Among 12 crystals of space group P2/m, we want one whose Young's modulus comes to 121.46 GPa, within 10.00 GPa. Calculations run one candidate at a time with PET-OMat-S in UPET 0.3.1.

Earlier calculations give the mean nearest-neighbour distance of each candidate, listed below.

| candidate | mean nearest-neighbour distance (Å) |
|---|---|
| YSc7N8 | 2.260 |
| Ru3WO8 | 1.960 |
| Hf4Si3Ge | 2.704 |
| HfTi7N8 | 2.124 |
| Ti4HCl | 2.270 |
| VMnB8 | 1.813 |
| YScGa2N4 | 2.213 |
| Al5Co | 2.615 |
| Ca3Mg3N4 | 2.141 |
| Ge3C | 2.040 |
| W2Si3Ge | 2.608 |
| In2NiAu | 2.699 |

In earlier results for crystals of space group P2/m, the ones whose mean nearest-neighbour distance is larger mostly have a Young's modulus that is lower, so the mean nearest-neighbour distance is a useful guide here.

1. Our first calculation is for Hf4Si3Ge and gives 107.86 GPa.
2. That is too low, so a crystal with a smaller mean nearest-neighbour distance is next: Al5Co, whose mean nearest-neighbour distance is 2.615 Å. It gives 114.73 GPa.

So this is the one, and no further candidates need checking.